For FeCo (CsCl type) we seek the pressure that brings its Fermi velocity to 3.92 ×10⁵ m/s, allowing a tolerance of 0.01 ×10⁵ m/s. The calculations are run with PBE in FLEUR MaX-R8.1. Runs are available at 0, 5, 10 and 15 GPa only, so the answer must be sought among these settings.

Starting at 10 GPa, the result is 3.87 ×10⁵ m/s. Too low so far. To learn which way the value moves, we add a run at 15 GPa, which yields 3.82 ×10⁵ m/s. The straight line through the last pair of points crosses the target at about 5.0 GPa, so the next run is at 5 GPa, the nearest setting. It yields 3.92 ×10⁵ m/s. We are within the tolerance, so the search is complete.

The runs described above are listed in the table below, in the order in which they were carried out.

| pressure (GPa) | mean Fermi velocity (×10⁵ m/s) |
|---|---|
| 10 | 3.87 |
| 15 | 3.82 |
| 5 | 3.92 |